### Screening films with (11-20) faces that contain phosphorus for a given density of states near the Fermi level

Among 9 films with (11-20) faces that contain phosphorus, a crystal with a density of states near the Fermi level of 0.40 states/eV per atom is sought, with a tolerance of 0.02 states/eV per atom. Each candidate is calculated in turn, using PBE in Quantum ESPRESSO. For each candidate, the mean nearest-neighbour distance is available from earlier calculations. The table that follows gives these values.

| candidate | crystal structure | film | mean nearest-neighbour distance (Å) |
|---|---|---|---|
| NbP(11-20) | WC type | 6.7 Å | 2.48 |
| B4AsPN2(11-20) | R3m | 4.5 Å | 1.62 |
| VCoP2(11-20) | P6_3/mmc | 4.9 Å | 2.23 |
| GaInP2(11-20) | R-3m | 7.6 Å | 2.46 |
| Ti2PN(11-20) | R-3m | 7.9 Å | 2.16 |
| InBP2(11-20) | P3m1 | 5.5 Å | 2.10 |
| Ti2PBr(11-20) | P-6m2 | 10.0 Å | 2.47 |
| Mo5P2C3(11-20) | – | 7 Å, P at the surface | 2.22 |
| VP(11-20) | NiAs type | 11.0 Å | 2.34 |

For films with (11-20) faces that contain phosphorus, earlier results link mean nearest-neighbour distance and density of states near the Fermi level. Those with a larger mean nearest-neighbour distance mostly have a higher density of states near the Fermi level. This relation guides the choice.

The first calculation is for Ti2PBr(11-20). It yields a density of states near the Fermi level of 0.95 states/eV per atom. Since the result is too high, InBP2(11-20) is chosen next for its smaller mean nearest-neighbour distance of 2.10 Å. It yields 0.31 states/eV per atom. A straight line through the last two points indicates a mean nearest-neighbour distance of about 2.15 Å, and Ti2PN(11-20), whose mean nearest-neighbour distance of 2.16 Å is the nearest among the rest, returns 0.56 states/eV per atom. The search closes here without a result. The rule that guided it, applied to the values obtained, calls for a mean nearest-neighbour distance from 2.10 Å to 2.16 Å. No untried candidate lies in that range. Of the crystals computed, InBP2(11-20) came closest, with 0.31 states/eV per atom.